Target: a band gap of 2.585 eV, with a tolerance of 0.080 eV. Candidates: 11 crystals that contain zinc. Each is calculated in turn with LDA in VASP. The crystal structures had been relaxed with PBEsol before these calculations. The mean atomic mass of each candidate is already known and listed below:

| candidate | mean atomic mass (u) |
|---|---|
| Mn3Zn4Cu (Cmmm) | 61.2 |
| MgZnO2 (R-3m) | 30.4 |
| CaZnO2 (P3m1) | 34.4 |
| Lu2Zn17 (R-3m) | 76.9 |
| Zn3HgSe4 (Cm) | 89.1 |
| Zn2SeS (P3m1) | 60.4 |
| MgZn3Hg2Te6 (Cm) | 115.6 |
| Zn2GeSnO6 (R3) | 41.8 |
| Zn3CrAs2Cl2 (Cmm2) | 58.6 |
| Zn4CoO5 (P3m1) | 40.0 |
| ZnS (zinc blende) | 48.7 |

Among crystals that contain zinc, a higher mean atomic mass has mostly gone with a smaller band gap in earlier results, and this guides which candidate we try.

Candidate one: CaZnO2. Result: 1.401 eV. Because the result is too low, MgZnO2 is calculated next. Its mean atomic mass of 30.4 u is lower, and it yields 2.615 eV. That matches the target within the tolerance. This crystal is the one we were looking for.